### Finding a target density of states near the Fermi level among crystals that contain tungsten

The task is to find, among 16 crystals that contain tungsten, one with a density of states near the Fermi level of 0.986 states/eV per atom, to within 0.040 states/eV per atom. Each candidate is calculated separately with LDA (VWN) in FLEUR. All structures were first relaxed with r2SCAN. Only then were the listed properties calculated, with a different method.

Each candidate's mean atomic mass is known from the start and appears in the following table.

| candidate | mean atomic mass (u) |
|---|---|
| Nb2W2CN3 (P3m1) | 75.94 |
| Ta2WMoN4 (P3m1) | 87.21 |
| Ti4W5 (P-3m1) | 123.41 |
| Zr2WMoN4 (Cm) | 64.78 |
| TaW2CN2 (Amm2) | 98.11 |
| WMoN2 (R-3m) | 76.95 |
| TaW2Si6 (C2/m) | 79.68 |
| TiTa2W (Heusler) | 148.40 |
| W4MoN5 (P-6m2) | 90.13 |
| TaW2Si6 (Fmmm) | 79.68 |
| TaCo6W (P-6m2) | 89.80 |
| GaWP (C2) | 94.85 |
| ZrW3Si5 (Cm) | 87.02 |
| VW2Si6 (C2/m) | 65.24 |
| W4MoN5 (Cm) | 90.13 |
| Hf2VWC4 (C2/m) | 79.98 |

Within crystals that contain tungsten, the density of states near the Fermi level has mostly been higher where the mean atomic mass is higher, according to earlier results. This rule, limited to crystals that contain tungsten, steers the choice of candidates.

The first candidate is WMoN2, with a density of states near the Fermi level of 0.750 states/eV per atom. The value is too low. A higher mean atomic mass should help, so TaCo6W (89.80 u) is next. Its result is 0.983 states/eV per atom. This crystal meets the target of 0.986 states/eV per atom, and the search stops after two runs.